My aim is a crystal among 8 crystals that contain tungsten with a density of states near the Fermi level of 0.585 states/eV per atom, give or take 0.020 states/eV per atom. I run PBE calculations in GPAW for one candidate after another. The crystal structures used here had already been relaxed with r2SCAN before I ran these calculations. The following table lists the known mean atomic mass for each candidate.

<table>
<tr><th>candidate</th><th>mean atomic mass (u)</th></tr>
<tr><td>TiW (R3)</td><td>116</td></tr>
<tr><td>Hf2WSiC4 (P3m1)</td><td>77</td></tr>
<tr><td>ZrW2N3 (Immm)</td><td>83</td></tr>
<tr><td>WAs (wurtzite)</td><td>129</td></tr>
<tr><td>NbWSiC (Pmm2)</td><td>79</td></tr>
<tr><td>AlRhRuW (P4mm)</td><td>104</td></tr>
<tr><td>TiTaWMo (Pmmn)</td><td>127</td></tr>
<tr><td>NbPdW2Si5 (Cm)</td><td>79</td></tr>
</table>

Earlier results for crystals that contain tungsten show that those with a higher mean atomic mass mostly have a higher density of states near the Fermi level, and I used this to guide my choice.

1. The first calculation, for NbWSiC, gives 0.461 states/eV per atom.
2. Since the result is too low, I moved to ZrW2N3, whose mean atomic mass is higher at 83 u. The result is 0.461 states/eV per atom.
3. The value is too low. So the next pick is AlRhRuW, whose mean atomic mass is higher, at 104 u. It gives 0.611 states/eV per atom.

None of my three runs produced the crystal I was after. The results and the search rule place its mean atomic mass between 83 u and 104 u, and no untried candidate on my list has a value there. The closest was AlRhRuW, with 0.611 states/eV per atom.